To settle which biaxial strain in the (0001) plane yields an in-plane stress of -3.8 GPa for Si3Ge (P3m1), within 0.6 GPa, a series of PBEsol calculations was run in Quantum ESPRESSO 7.5. Because runs can only be performed at -2.4, -1.2, +1.2 and +2.4 %, the question comes down to choosing among these settings.

To begin with, a run at -1.2 % gives -2.7 GPa.

It is known that more stretching needs more tensile stress. Since the value found so far is too high, the search shifts accordingly to -2.4 %, where the result is -5.6 GPa. In the end no setting hits the mark. The neighbouring settings -2.4 % and -1.2 % give results that bracket the target of -3.8 GPa, yet neither falls within the tolerance. The closer of the two is -1.2 %, at -2.7 GPa, and a straight line between the two results would reach the target at roughly -1.7 %.